# Screening crystals that contain magnesium by band gap

Which of these 10 crystals that contain magnesium has a band gap of 1.79 eV, give or take 0.10 eV? We work through them one by one with G0W0@PBE runs in VASP. The crystal structures were relaxed beforehand with PBEsol. For guidance, the mean atomic mass of each candidate, already known:

| candidate | structure | mean atomic mass (u) |
|---|---|---|
| MgHgTeSe | R3m | 107.9 |
| MgTe | NiAs type | 76.0 |
| MgMoN2 | P6_3/mmc | 37.1 |
| MgGeN2 | R-3m | 31.2 |
| Mg2OsH6 | Fm-3m | 27.2 |
| Mg3ZnO4 | C2/m | 25.3 |
| SrMg2As2 | P-3m1 | 57.2 |
| Mg3PH3 | Pm-3m | 15.3 |
| Mg3H3N | Pm-3m | 12.8 |
| BaMgHfTiO6 | F-43m | 48.4 |

Earlier results for crystals that contain magnesium show that those with a higher mean atomic mass mostly have a smaller band gap, which helps pick the next candidate.

Run 1 is MgHgTeSe, and the band gap comes out as 0.88 eV. Too low, so we chose MgTe, with a lower mean atomic mass of 76.0 u. It gives 1.58 eV. A straight line through the last two results puts the target at a mean atomic mass of about 66.4 u. Of those left, SrMg2As2 (57.2 u) is closest, and it gives 1.94 eV. Search closed after three runs without a hit. Going by the results so far and the rule we used to steer the search, the crystal we want should have a mean atomic mass between 57.2 u and 76.0 u, but none of the remaining candidates falls in that window. The closest was SrMg2As2, at 1.94 eV.